Here 13 crystals of space group P4/mmm are searched for a density of 5.288 g/cm³, within 0.200 g/cm³. LDA runs in SIESTA take them one after another. Each candidate comes with a known mean atomic mass, as follows:

| candidate | mean atomic mass (u) |
|---|---|
| BaNaZr2O6 | 43.9 |
| ZrZnSeO2 | 53.5 |
| NbCo2Rh | 78.4 |
| BaSrF4 | 50.2 |
| InAuO | 109.3 |
| Sr2TiIrO6 | 51.1 |
| Tl2BiSb | 184.9 |
| Al4CoPt | 60.3 |
| Ca2NbSnO6 | 38.8 |
| Ba2GePbO6 | 65.0 |
| LiAu2N | 103.7 |
| ScHfCu2 | 87.6 |
| TiTaAl5Co | 52.8 |

In earlier results on crystals of space group P4/mmm, mean atomic masses and densities mostly rise together: a higher mean atomic mass, a higher density. That guides the choice.

LiAu2N comes first, with a density of 10.279 g/cm³. To bring the value down, the next candidate has a lower mean atomic mass: Ca2NbSnO6 (38.8 u). It returns 5.069 g/cm³. Joining the last two results by a straight line points to a mean atomic mass of roughly 41.5 u. BaNaZr2O6 lies nearest with 43.9 u and yields 5.172 g/cm³. That matches 5.288 g/cm³ within the tolerance, so this is the crystal.